**Strain along [0001] under uniaxial stress required for a target mean nearest-neighbour distance in SiC (wurtzite)**

The aim is to find the strain along [0001] under uniaxial stress at which SiC (wurtzite) has a mean nearest-neighbour distance of 1.8778 Å, to within 0.0020 Å. Calculations were performed with PW91 using SIESTA 5.4.2. The search is restricted to the computed settings, namely -3, -1.5, 0, +1.5 and +3 %.

The search begins at 0 %, where the result is 1.9017 Å. As stretching a crystal usually moves its atoms apart, and the value obtained so far was too high, the search continued with -1.5 %. The result was 1.8951 Å. The previous step approached the target without reaching it. A run further on, at -3 %, yields 1.8773 Å. The search therefore ends, having required three runs in total.